Screening crystals that contain aluminium for a given formation energy

Which of 15 crystals that contain aluminium has a formation energy of -2.113 eV/atom, within 0.080 eV/atom? We calculate the formation energy for one candidate at a time with r2SCAN in VASP 6.6.1.

For reference, the following table lists the mean nearest-neighbour distance of each candidate, taken from earlier calculations.

```
candidate     structure  mean nearest-neighbour distance (Å)
AlCuPt2F12          P-1                               1.8886
Y5Al3N8            C2/m                               2.0997
AlNi3C            Pm-3m                               2.0250
YSc2AlInN5         C2/m                               2.1877
InAlSb2            C222                               2.8785
MnAl2Re3           Amm2                               2.5697
Ti2AlMoC2        P6_3mc                               2.2173
AlGa3Cd2Se8          C2                               2.4478
GaAlN2            I-42d                               1.9040
Al2In5Sb2As5        R3m                               2.5929
Ti3AlGe           Pm-3m                               2.5194
AlCuW              Imma                               2.5326
AlFeBi2O6            R3                               1.9891
Al3Ga2Sb5          Imm2                               2.6641
YSc2AlN4             Cm                               2.1411
```

Among crystals that contain aluminium, earlier results indicate that the mean nearest-neighbour distance and the formation energy tend to rise together. This is used to guide the choice. First up is Ti2AlMoC2, which gives -0.752 eV/atom. That is too high, so we turn to a crystal with a smaller mean nearest-neighbour distance: AlCuPt2F12, whose mean nearest-neighbour distance is 1.8886 Å. It gives -2.092 eV/atom. That makes it the crystal the search was after, and it ends after two runs.